The lattice parameter c of WMo (Ama2) is to reach 7.266 Å, within 0.010 Å, by a suitable choice of share of Mo replaced by Ta. Calculations with r2SCAN in VASP find it. The search is restricted to 0, 25, 50, 75 and 100 %, since no other settings can be run.

At 100 %, the first run gives 7.324 Å.

An end setting was used first and its value is too high. Only one side is left to search, and 75 % comes next, with 7.262 Å.

The result meets the target 7.266 Å within the tolerance, so no further run is needed.

Exactly 7.266 Å would lie at about 76.6 %, by interpolation between the runs.